For TiNbCu4 (F-43m), the biaxial strain in the (001) plane is to be found at which the density comes to 8.391 g/cm³ ± 0.010 g/cm³. Each setting is calculated with LDA in VASP 6.6.1. We can perform runs at 0, +1, +2 and +3 %, but at no other settings.

The first run, at 0 %, gives 8.536 g/cm³. Because stretching a crystal usually lowers its density, a result that is too high tells us which side to search next. The protocol takes +2 % and obtains 8.388 g/cm³. That is within the tolerance, and no further run is needed.